## Finding the biaxial strain in the (001) plane that gives InAlSb2 (I-42d) the wanted volume per atom

The aim was to find the biaxial strain in the (001) plane at which InAlSb2 (I-42d) has a volume per atom of 32.073 Å³, to within 0.040 Å³, using PBEsol calculations in VASP 6.6.1. Calculations are available only at 0, +1, +2 and +3 %, so the answer is limited to these settings.

The first run, at 0 %, gives 31.794 Å³. It is known that stretching a crystal usually gives it more volume. As the value so far is too low, the search turned to +2 %, where the result was 32.373 Å³.

The last two runs, joined by a straight line, suggest roughly +1.0 %, and the nearest setting we could use, +1 %, yields 32.091 Å³. The result falls within the tolerance, so no further runs are needed. In total the search took three runs.